Finding a prescribed surface energy within films with (100) faces that contain nitrogen

Which of 8 films with (100) faces that contain nitrogen has a surface energy of 0.707 J/m², to within 0.060 J/m²? To answer this, the surface energy is calculated for one candidate at a time, with LDA in CP2K 2026.2. Each candidate's mean nearest-neighbour distance, known from earlier work of this kind, is given in the table that follows.

```
candidate      crystal structure    film  mean nearest-neighbour distance (Å)
B3AsN2(100)                 Imm2   8.6 Å                               1.6092
AlGaInN3(100)               P2_1   9.8 Å                               1.8919
ZrTiN(100)                Pmn2_1   4.8 Å                               1.9982
Ti4CN(100)                 I-4m2   8.3 Å                               2.0177
GaIn2N3(100)              Cmc2_1  10.4 Å                               1.9923
Ca2ZnN2(100)              I4/mmm   3.6 Å                               1.9587
Sc2AlN3(100)                C2/m  13.8 Å                               2.0580
Ti5VN6(100)                 C2/m   6.3 Å                               2.0134
```

Within films with (100) faces that contain nitrogen, earlier calculations suggest that a larger mean nearest-neighbour distance usually comes with a higher surface energy. That tendency guides which candidate is tried next.

First, Ti5VN6(100) is calculated, giving 1.613 J/m². The result is above the target. We therefore move to a smaller mean nearest-neighbour distance and take AlGaInN3(100) (1.8919 Å), which gives 2.100 J/m². Here the rule of thumb fails, as AlGaInN3(100) is further from the target. Since mean nearest-neighbour distance is not all that counts, we proceed with the search. As the result lies above the target, the next choice is B3AsN2(100), with a smaller mean nearest-neighbour distance of 1.6092 Å. It gives 0.688 J/m². This is the crystal that was sought, so the search stops after three runs.